At what biaxial strain in the (001) plane does KMgF3 (cubic perovskite) reach a band gap of 6.650 eV, to within 0.020 eV? Calculations with AM05 in Elk 10.4.9 can settle this. Before these calculations, the structures had been relaxed with a different method, PBE. For this one, runs can be done at 0, +1.2, +2.4 and +3.6 % and nowhere in between.

Starting at +1.2 %, the run gives 6.877 eV. Too high, but a single run doesn't show the trend. A second run at +2.4 % gives 6.761 eV. A straight line through the last two runs reaches the target at about +3.5 %. The nearest available setting is +3.6 %, which gives 6.645 eV. This is within tolerance. The answer is +3.6 %, giving 6.645 eV, found after three runs.